Goal: among 12 crystals of space group P4/mmm, find one with a formation energy of −2.44 eV/atom within 0.10 eV/atom. The formation energy is computed with r2SCAN in VASP 6.6.1 for one candidate after another. I collected the mean nearest-neighbour distance of the candidates from earlier calculations in the following table.

| candidate | mean nearest-neighbour distance (Å) |
|---|---|
| Li2ClF | 2.291 |
| Ba2TaAlO6 | 2.134 |
| CsPbI2Br | 3.325 |
| Sc2ZnGeO6 | 1.970 |
| Ba2ZrTiO6 | 2.187 |
| CuPbTe2 | 2.978 |
| SrLaFe2O5 | 2.125 |
| TiSnPb2O6 | 2.140 |
| TaCo2Ir | 2.626 |
| HfTi3Nb2N6 | 2.124 |
| BaSrTa2O6 | 2.193 |
| Mg4PbSb2P2 | 2.679 |

My choice follows a trend from earlier results for crystals of space group P4/mmm: a larger mean nearest-neighbour distance mostly means a higher formation energy.

The first calculation, for CuPbTe2, gives a formation energy of 0.01 eV/atom.

The value lies above the target, which points to a smaller mean nearest-neighbour distance. The next candidate is Ba2TaAlO6, with 2.134 Å, and it yields −3.29 eV/atom.

A linear estimate from the last two results points to a mean nearest-neighbour distance near 2.351 Å. The closest remaining crystal is Li2ClF, at 2.291 Å, which gives −2.46 eV/atom.

This is the crystal I was looking for, so the search ends here.